**Search among crystals of three elements for a crystal with a specified band gap**

We searched 13 crystals of three elements for a crystal whose band gap equals 3.356 eV to within 0.100 eV, calculating one candidate at a time with MS2 in GPAW.

Previously calculated values of the formation energy for the candidates are summarised below.

| candidate | structure | formation energy (eV/atom) |
|---|---|---|
| BaHfN2 | P4/nmm | −1.36 |
| Y2ZnCu | Heusler | −0.28 |
| Al3SbAs2 | I-4m2 | −0.45 |
| CsLi3S2 | P-3m1 | −1.11 |
| InCuSe2 | P-4m2 | −0.39 |
| BaCuAs | P-6m2 | −0.76 |
| Li3BrCl2 | P-6m2 | −1.80 |
| InBN2 | P-4m2 | 0.01 |
| KNbS3 | R3m | −1.07 |
| GaCuS2 | P6_3/mmc | −0.37 |
| Pb2SeS | R-3m | −0.52 |
| TiAl2W | Cmmm | −0.19 |
| LiAgS | half-Heusler | −0.65 |

For crystals of three elements, previous results indicated that a higher formation energy was mostly accompanied by a smaller band gap. This trend was used to choose the next candidate. For Y2ZnCu, the first crystal calculated, the result was 0.000 eV. The value was below the target. A crystal with a lower formation energy, BaHfN2 at −1.36 eV/atom, was calculated next and yielded 1.374 eV. The result was too low, so a crystal with a lower formation energy was chosen next: Li3BrCl2, with a formation energy of −1.80 eV/atom. It gave 5.452 eV. No further candidate was calculated. Taken together, the results and the search rule indicated formation energy between −1.80 eV/atom and −1.36 eV/atom for the wanted crystal, yet no untried candidate had a value there. Of all the results, that of BaHfN2 came closest, with 1.374 eV.